For Ge3N4 (I-43d), which pressure gives a minimum direct gap of 2.185 eV? Within 0.020 eV is close enough. Calculations with PBEsol in VASP will tell. We can only run the calculations at 0, 2, 4 and 6 GPa.

Run one, at 0 GPa, returns 1.917 eV. The first setting was the outermost one available. Its value was too low. So the remaining choices all lie on one side. We try 4 GPa next and obtain 2.129 eV. The value moved towards the target but did not reach it. So we carry on to 6 GPa. It gives 2.231 eV. Settings 4 GPa and 6 GPa sit next to each other. Their results lie either side of 2.185 eV. Neither falls within the tolerance. The best available is 6 GPa, at 2.231 eV. Drawing a line between the two results gives about 5.1 GPa.